To find a crystal among 11 crystals that contain selenium with a longitudinal speed of sound of 5.218 km/s (within 0.080 km/s), I calculated candidates one at a time using PET-OMat-S in UPET 0.3.1. The table below lists the volume per atom of each candidate, as known from earlier calculations.

```
candidate            volume per atom (Å³)
Ta2NbVSe8 (P-1)                     22.23
ZnIn2TeSe3 (Cm)                     30.32
Hg2TeSe (P3m1)                      33.91
Pb4TeSeS2 (Cmmm)                    30.02
Cd5Se4S (Imm2)                      29.11
NaLiGa2Se4 (C222_1)                 26.99
Mg3Te2Se (Immm)                     24.74
Mg2Zn5CdSe8 (R3m)                   25.20
NaCuSe (P4/nmm)                     19.15
Al2Se3 (R-3c)                       21.07
Zr2FeRuSe2 (R3m)                    17.82
```

Earlier results for crystals that contain selenium show that those with a larger volume per atom mostly have a lower longitudinal speed of sound, which helps guide the choice.

1. A first run on ZnIn2TeSe3 yields 3.110 km/s.
2. Since the result is below the target, I picked Zr2FeRuSe2, with a smaller volume per atom of 17.82 Å³, and got 5.225 km/s.

With that, the search is over, since this crystal meets the target within tolerance.